# Screening crystals of space group R-3m that contain bromine for a target density

Which of the 12 crystals of space group R-3m that contain bromine has a density of 6.6 g/cm³, to within 0.1 g/cm³? The density is calculated for one candidate at a time with PBE+D3(BJ) in VASP 6.6.1. Below, the candidates are listed together with their mean atomic mass, which is known beforehand.

```
candidate   mean atomic mass (u)
HgBr2                      120.1
ScAgBr4                     78.7
HfBrN                       90.8
K2SeBr3Cl3                  55.9
ZrBrN                       61.7
MgBr2                       61.4
P5Br2                       45.0
AgSbBr4                     91.5
AgAsBr4                     83.7
ZnBr2                       75.1
CdBr2                       90.7
Nb3Br8                      83.5
```

The choice of candidate is guided by earlier results for crystals of space group R-3m that contain bromine: in these, the mean atomic mass and density mostly rise together, so a higher mean atomic mass points to a higher density. For the first candidate, MgBr2, the result is 3.9 g/cm³. The result lies below the target. We therefore move to a higher mean atomic mass and try AgSbBr4 (91.5 u), which gives 5.4 g/cm³. The last two results, joined by a straight line, indicate a mean atomic mass of around 115.6 u. The closest candidate still available is HgBr2 (120.1 u). Its result is 6.6 g/cm³. The value is close enough to 6.6 g/cm³, so this is the crystal required.